Search among 12 crystals of two elements for a mean nearest-neighbour distance of 2.4351 Å (tolerance 0.0200 Å). Each candidate run separately, PBEsol in VASP.

Table of candidates with mean atomic mass, known in advance:

| candidate | structure | mean atomic mass (u) |
|---|---|---|
| TiTe2 | Fd-3m | 101.0 |
| Mg3Bi2 | Pn-3m | 98.2 |
| Ag3Pd2 | P-3m1 | 107.3 |
| FeCo3 | P-6m2 | 58.2 |
| AgAu2 | CdI2 type | 167.3 |
| Be5Co | F-43m | 17.3 |
| SrPd2 | cubic Laves | 100.2 |
| Ni3Cu | Cmmm | 59.9 |
| Ru3Sb | Cu3Au type | 106.2 |
| TiPt | CsCl type | 121.5 |
| GeSn3 | C2/c | 107.2 |
| Y2C | R-3m | 63.3 |

Guide for the search: in earlier results for crystals of two elements, mean nearest-neighbour distance mostly rises with mean atomic mass, a higher mean atomic mass going with a larger mean nearest-neighbour distance.

1. The first candidate, TiPt, gives 2.7192 Å.
2. Above target, so lower mean atomic mass next: Y2C, mean atomic mass 63.3 u, gives 2.4523 Å.

This crystal fits. No further candidates checked.